At which strain along [0001] under uniaxial stress does the band gap of WMoSeS3 (P3m1) come to 0.86 eV, within 0.01 eV? This is answered with calculations in ABINIT, using G0W0@PBE. The geometries come from an earlier relaxation with PBE+D3(BJ), a separate method. We can run calculations at the following settings only: -4.5, -3, -1.5 and 0 %.

A first calculation at -1.5 % yields 1.07 eV. This is too high. With one run, the right direction is unknown. The second run uses -3 %. Its result is 0.97 eV. The last two runs define a straight line. That line meets the target at about -4.6 %. The next run is at the nearest available setting, -4.5 %, and gives 0.86 eV. The result lies within the tolerance. The search took three runs in total.